The aim is to find which of 11 crystals that contain nitrogen has a band gap of 1.85 eV to within 0.20 eV. Candidates are taken one at a time and calculated with HSE06 in VASP. We took the structures as relaxed with PBEsol and did not relax them again. The table below lists the mean atomic mass of each candidate, which is already known.

```
candidate         mean atomic mass (u)
Si3Ge3N8 (R-3m)                   29.6
AlIn3N4 (Pm)                      53.4
Al3In2BN6 (P1)                    33.8
Hf3N4 (Fd-3m)                     84.5
Nb2MoN3 (P-6m2)                   54.0
GaBN2 (P3m1)                      27.1
VZn4N4 (P-43m)                    40.9
LiScNCl (R3m)                     25.3
AlGaAsN (Pmm2)                    46.4
Sc2In3B3N8 (Pm)                   36.2
ScAl2BN4 (P-42m)                  20.7
```

In crystals that contain nitrogen, as earlier results show, the band gap mostly decreases as the mean atomic mass becomes higher. This served as our guide in the search. The first candidate is AlIn3N4, and its band gap comes out as 1.45 eV. Too low, so we move to a lower mean atomic mass. The candidate AlGaAsN has 46.4 u and gives 0.00 eV. The result for AlGaAsN moved away from the target, against the rule of thumb, so the mean atomic mass is not all that counts. We continue the search. Since the value is too low, the next choice is GaBN2, with a lower mean atomic mass of 27.1 u. Its result is 4.78 eV. A straight-line estimate through the latest two results gives a mean atomic mass of about 38.9 u. Of the candidates not yet calculated, VZn4N4 lies nearest, at 40.9 u, and yields 0.00 eV. The next candidate is chosen with a straight line through the last two results, which meets the target at a mean atomic mass of about 35.6 u. This is closest to Sc2In3B3N8 (36.2 u), which gives 1.95 eV. That matches the target of 1.85 eV, and the search stops after five runs.